The question was at which share of Pb replaced by Sn the lattice parameter a of PbTe (rock salt) reaches 6.46 Å, within 0.01 Å. We answered it with PBEsol calculations in SIESTA. Runs were only possible at 0, 25, 50, 75 and 100 %.

A first run was made at 75 % and gave 6.35 Å.

Too low. With only one point the direction was unclear, so we ran a second calculation at 50 %, which gave 6.39 Å.

The last two runs, joined by a straight line, pointed to about 6 %. The next run was at 0 %, the nearest available setting, and gave 6.46 Å.

This was close enough to 6.46 Å, which ended the search after three runs.